### TaVO5 (I4mm): setting the lattice parameter c by varying the pressure

The question is at which pressure the lattice parameter c of TaVO5 (I4mm) reaches 9.13 Å, within 0.04 Å. This is answered by calculations with PBE in VASP 6.6.1. Apart from 0, 4, 8 and 12 GPa, no settings are accessible to the runs.

The first run, at 0 GPa, gives 9.21 Å. The value so far is too high. Since pressure usually shortens the lattice parameters, the next run uses 8 GPa, which gives 8.83 Å.

The target is bracketed by 0 GPa and 8 GPa. At 4 GPa, which lies between them, 9.03 Å is obtained. No setting was found that meets the tolerance. The target of 9.13 Å lies between the results for the neighbouring settings 0 GPa and 4 GPa, but neither result falls within tolerance. The closest is 0 GPa, with 9.21 Å. A straight line between the two results reaches the target at about 1.8 GPa.